For ZrTi2Mo2N5 (C2/m), I searched for the biaxial strain in the (001) plane that sets its mean nearest-neighbour distance to 2.072 Å, within 0.001 Å, using PBE in VASP. Only the following settings could be computed: -3, -2, -1 and 0 %.

I began with 0 %, which gives 2.086 Å.
So far the value was too high. It is well established that stretching a crystal usually moves its atoms apart, so the next setting to try was -1 %, and it gave 2.081 Å.
By a straight line through the last two points, the target should lie around -2.8 %. At -3 %, the nearest setting, the result is 2.072 Å.
That is close enough to the target of 2.072 Å, so the search ends after three runs.